We look for a crystal with a shear modulus of 75 GPa, allowing 3 GPa, among 12 crystals that contain gallium. One candidate at a time is calculated with SevenNet-l3i5 in SevenNet 0.13.0. Earlier calculations give the formation energy for every candidate, as listed below.

| candidate | formation energy (eV/atom) |
|---|---|
| LuAlGa2O6 (R3) | -2.5298 |
| ScGaInN3 (P3m1) | -0.5199 |
| Ga4InAs5 (Imm2) | -0.3206 |
| YScGaInN4 (P2/m) | -0.7952 |
| AlGaCu2O4 (P2/m) | -1.7002 |
| Sc2GaN3 (P-3m1) | -1.3073 |
| GaInSe2 (P2/m) | -0.4052 |
| MgZnGa4O8 (F-43m) | -1.9541 |
| CaAl2Ga2 (C2/m) | -0.3059 |
| GaAuPdSn (P3m1) | -0.3461 |
| Mg4GaCuO6 (P2/m) | -2.1038 |
| YSc2Ga2N5 (I-4m2) | -1.0952 |

Earlier data on crystals that contain gallium show a tendency that helps here. Those with a higher formation energy mostly have a lower shear modulus, and the next candidate is chosen accordingly.

The search starts with GaInSe2, which gives 20 GPa. Because this is too low, we try Mg4GaCuO6, which has a lower formation energy (-2.1038 eV/atom), and obtain 73 GPa. The search ends with this crystal, after two runs.